For AlBN2 (Pmc2_1), what strain along [100] under uniaxial stress gives a mean nearest-neighbour distance of 1.669 Å within 0.001 Å? Calculations with r2SCAN, done in GPAW, will tell us. The calculations can only be run at the following settings: 0, +1, +2 and +3 %.

The first run, at 0 %, gives 1.659 Å. The result so far is too low. Since stretching a crystal usually moves its atoms apart, the next setting should lie on the side that corrects this, so we ran +1 %, which gave 1.662 Å. From a linear estimate based on the last two runs, about +3.3 % should reach the target. The closest setting available is +3 %, giving 1.668 Å. That is close enough to the target of 1.669 Å, and no further runs were needed. In total the search took three runs.